The objective was an effective hole mass of 0.393 mₑ, within 0.040 mₑ, from one of 11 crystals that contain nitrogen. Candidates were calculated one after another in VASP 6.6.1 with r2SCAN+rVV10. Before these calculations, all structures were relaxed with r2SCAN. From earlier calculations, the band gap was available for every candidate:

```
candidate  structure  band gap (eV)
Si2GeN4         Imma          2.448
Al3B5N8         P3m1          4.485
Al2B4P5N        C222          0.616
ZrPbN2          R-3m          0.312
ZnSiN2        Pna2_1          3.864
Hf3Ge3N8         P-6          2.006
B6P5N             Cm          1.418
Zr3Ge3N8         P-6          1.889
Al2InN3       Cmc2_1          1.945
TiZnN2          P3m1          1.358
YAl2In2N5      I-4m2          1.268
```

Earlier results for crystals that contain nitrogen showed that those with a larger band gap mostly had a larger effective hole mass. This trend was used to choose the next candidate.

Al3B5N8 was calculated first. Its effective hole mass came out at 0.921 mₑ. To bring the value down, a smaller band gap was needed. Hf3Ge3N8, at 2.006 eV, was calculated and returned 1.331 mₑ. With Hf3Ge3N8, the value moved away from the target even though the band gap suggested otherwise. The search continued with this in mind. With the result too high, the search moved to a smaller band gap: ZrPbN2 (0.312 eV), which gave 0.332 mₑ. A straight line through the last two results put the target at a band gap of about 0.415 eV. Of the remaining candidates, Al2B4P5N came nearest (0.616 eV) and gave 0.403 mₑ. The requirement was met, and no further crystals were examined.